Among 16 crystals that contain oxygen, which reaches a minimum direct gap of 2.24 eV to within 0.20 eV? Calculations with GPAW 26.7.0 at the GLLB-SC level, one crystal at a time, decide it. Structures were relaxed beforehand with r2SCAN.

Candidates and their mean atomic mass, known beforehand:

\begin{tabular}{lr}
\hline
candidate & mean atomic mass (u) \\
\hline
Sr2PbO4 (I4/mmm) & 64 \\
CaCu2O2 (I4\_1/amd) & 40 \\
SrCu2O2 (I4\_1/amd) & 49 \\
SrHgO2 (R-3m) & 80 \\
ZrHfO4 (P-42\_1m) & 56 \\
CsGaO2 (Fd-3m) & 59 \\
LiCNO (R3m) & 12 \\
SiO2 (Fd-3m) & 20 \\
TaRhO4 (I4\_1md) & 58 \\
Nb2O5 (P2/m) & 38 \\
MgZn3Cd2O6 (Cm) & 45 \\
Si2GeO6 (C222) & 25 \\
GeSe2O6 (P2\_1/c) & 36 \\
ZrO2 (Pca2\_1) & 41 \\
ScInSiGeO7 (P1) & 34 \\
Li2MgZrO4 (I-4m2) & 24 \\
\hline
\end{tabular}

Earlier results for crystals that contain oxygen show that those with a higher mean atomic mass mostly have a smaller minimum direct gap, which guides the choice.

The first candidate is CaCu2O2, with a minimum direct gap of 3.18 eV.

Too high. Next is SrCu2O2, with the higher mean atomic mass of 49 u, giving 3.40 eV.

The result for SrCu2O2 moved away from the target, against the rule of thumb, so the mean atomic mass is not all that counts. The search continues. Since the value is too high, we pick TaRhO4 with its higher mean atomic mass (58 u) and obtain 2.15 eV.

This lies close enough to the target of 2.24 eV, which makes this crystal the answer.